Which of 14 sheets that contain iodine has a band gap of 2.237 eV, within 0.090 eV? We calculate the band gap of one candidate at a time with PBEsol in GPAW. Earlier work has calculated the mean nearest-neighbour distance for all candidates. The table lists them.

```
candidate    mean nearest-neighbour distance (Å)
Y2C2IBr                                   2.2013
CrCoS2I2                                  2.3971
YTeI                                      3.0161
BiSbIBr5                                  2.8389
ZnSnI2Br4                                 2.6595
ScSbI6                                    2.8826
YCI                                       2.2384
Na2ReIBr5                                 2.6237
Sn2Pb2P2IBr                               2.7138
ZnSnI5Br                                  2.7441
NbSeSI2                                   2.5333
IrAsI                                     2.5472
NiI2                                      2.6892
SnI2                                      3.1630
```

The search draws on a trend in earlier results for sheets that contain iodine. Those with a larger mean nearest-neighbour distance mostly show a larger band gap.

First up is YCI, yielding 0.000 eV. That is too low, so we pick a crystal with a larger mean nearest-neighbour distance: ScSbI6, with 2.8826 Å. It gives 2.220 eV. This crystal fits the target, and the search finishes after two runs.